The question in this section is which of 13 sheets that contain phosphorus has a minimum direct gap of 0.367 eV, to within 0.070 eV. The minimum direct gap was calculated one candidate at a time with PBE+D3(BJ) in GPAW 26.7.0. The table below lists the mean nearest-neighbour distance of each candidate, taken from earlier calculations.

```
candidate           form  mean nearest-neighbour distance (Å)
SiGeP2      single layer                               2.3035
As4P3I3     single layer                               2.5504
ZnPTe3          2 layers                               2.4911
Bi2PICl2        2 layers                               2.7452
SbPO4       single layer                               1.6326
Pd3P2S8         3 layers                               2.1179
Zn2PI           4 layers                               2.4048
Ta2BiPS4O4      2 layers                               2.0665
Hf2PS2Cl        2 layers                               2.5328
P2Se3       single layer                               2.2997
SiP2        single layer                               2.2576
AgSbP2Se6       2 layers                               2.3277
ZrHfP2Cl2       2 layers                               2.5629
```

For sheets that contain phosphorus, earlier results suggest that a larger mean nearest-neighbour distance usually goes with a smaller minimum direct gap. This trend helped to decide which candidate to try next.

The first candidate is SiP2, and its minimum direct gap comes out as 1.304 eV. Since the result is too high, I moved to ZnPTe3, whose mean nearest-neighbour distance is larger at 2.4911 Å, and this gives 0.371 eV. The result is within the tolerance of the target, which means this is the crystal being looked for. The search took two runs.